# Worked exercise: finding the share of I replaced by Br that gives CsSnI3 (cubic perovskite) a chosen formation energy

Our target is a formation energy of -1.191 eV/atom for CsSnI3 (cubic perovskite), with a tolerance of 0.010 eV/atom. The quantity to vary is the share of I replaced by Br. Calculations are done with PBEsol in GPAW. Only the settings 0, 33.3, 66.7 and 100 % are available for the calculations.

Step 1: run at 66.7 %. The value is -1.271 eV/atom.
We are below the target. To find the direction, we make a second run at 100 %. It yields -1.353 eV/atom.
We draw a straight line through the last two results. It meets the target near 34 %. We run at 33.3 %, the closest setting, and get -1.196 eV/atom.
The tolerance is met. The search took three runs.